The question is which strain along [0001] under uniaxial stress brings the volume per atom of Mg2Zn3O5 (R3m) to 11.738 Å³, within 0.007 Å³. Calculations with rigid-ion Morse in LAMMPS 22 Jul 2025 answer it. The available settings are -3, -2, -1 and 0 %. No others can be run.

Starting at -1 % yields 11.786 Å³. So far the result is too high. Since stretching a crystal usually gives it more volume, the next setting is -3 %. It gave 11.691 Å³. The linear estimate from the last two runs is about -2.0 %. The closest setting on offer is -2 %. The result is 11.739 Å³. This meets the target of 11.738 Å³ within the tolerance. The search stops after three runs.

Below is the full list of runs, from first to last.

| strain (%) | volume per atom (Å³) |
|---|---|
| -1 | 11.786 |
| -3 | 11.691 |
| -2 | 11.739 |